HfNiSi (half-Heusler): adjusting thickness of a film with (110) faces to reach a given surface energy

The aim is to find the thickness of a film with (110) faces at which HfNiSi (half-Heusler) has a surface energy of 2.219 J/m² to within 0.001 J/m², using PET-OMat-S in UPET. Calculations can only be run at the following settings: 4, 6.1, 8.1 and 10.1 Å.

At 4 Å the result is 2.072 J/m².

The opening run used the end setting and fell short. Only one side of the range is left to try, so the next run uses 8.1 Å, giving 2.219 J/m². That is within the tolerance of the target, so the search stops here.